**Finding the biaxial strain in the (001) plane that gives Al8CuAg3 (C222) a chosen mean nearest-neighbour distance**

We ask at which biaxial strain in the (001) plane the mean nearest-neighbour distance of Al8CuAg3 (C222) reaches 2.648 Å, within 0.001 Å, and answer with PBE calculations in GPAW. Here the calculation accepts only a few settings, namely -1.6, -0.8, 0, +0.8 and +1.6 %.

We start with -0.8 % and obtain 2.639 Å. So far the result is too low. We know that stretching a crystal usually moves its atoms apart. This points us to 0 %, and the run there gives 2.644 Å. The last two runs, joined by a straight line, put the target at about +0.64 %. We take +0.8 % as the nearest setting and find 2.650 Å. Settings 0 % and +0.8 % are neighbours, and their results bracket 2.648 Å. Neither result is close enough. We report +0.8 % as the closest, at 2.650 Å, and a linear interpolation puts the target near +0.53 %.